I wanted to find out which of 9 films that contain selenium had an ionisation energy of 5.73 eV, within 0.06 eV. The candidates were calculated one at a time with PBE in GPAW.

From earlier calculations, the band gap of every candidate was already known. These values are listed below.

| candidate | crystal structure | film | band gap (eV) |
|---|---|---|---|
| CdPbSeS(11-20) | R3m | 4.1 Å | 1.93 |
| Mg3Cd3Te2SeS3(10-10) | P31m | 6.5 Å | 2.12 |
| Zn3Be3Se2S4(010) | Cm | 16.8 Å | 2.73 |
| ZrHfSe4(010) | P2_1/m | 7.9 Å | 0.78 |
| MgCdSeS(11-20) | R3m | 4.2 Å | 2.59 |
| InCuSe2(100) | Pmn2_1 | 6.2 Å | 0.63 |
| SnPb2Se2S(11-20) | P3m1 | 8.6 Å | 1.00 |
| Si2SeC2O7(010) | – | 8 Å, Se at the surface | 2.32 |
| Li3LaSeC(11-20) | P3m1 | 6.1 Å | 0.96 |

Earlier results for films that contain selenium showed that those with a larger band gap mostly had a higher ionisation energy, and this was used to guide the choice of candidates.

I started with CdPbSeS(11-20), which gave 5.17 eV. To bring the value up, a candidate with a larger band gap was needed. The choice was Si2SeC2O7(010), at 2.32 eV, and its result was 5.59 eV. A linear estimate from the last two results placed the target at a band gap of about 2.45 eV. The nearest candidate left was MgCdSeS(11-20) (2.59 eV), which gave 6.24 eV. After three runs, the search ended without a match. Based on the results so far and the rule that guided the search, the wanted crystal should have had a band gap between 2.32 eV and 2.59 eV, but none of the untried candidates fell in that range. The closest result was that of Si2SeC2O7(010), at 5.59 eV.